# Control of the share of Co replaced by Ni to set the net spin moment per atom of Fe3Co5 (Amm2)

For Fe3Co5 (Amm2), the share of Co replaced by Ni required for a net spin moment per atom of 1.824 μB within 0.030 μB is located by successive PBE runs in SIESTA. All structures had been relaxed with PBEsol prior to these calculations. Calculations are available only at the following settings: 0, 20, 60, 80 and 100 %.

At 100 %, the initial calculation yields 1.368 μB. With the first result, obtained at the end of the range, lying below the target, the remaining candidates all lie on one side. 60 % follows and yields 1.573 μB. A linear fit to the two most recent results places the target near 11 %. At 20 %, the nearest setting available, the result is 1.805 μB. This agrees with the target within the tolerance. The search ends after three runs.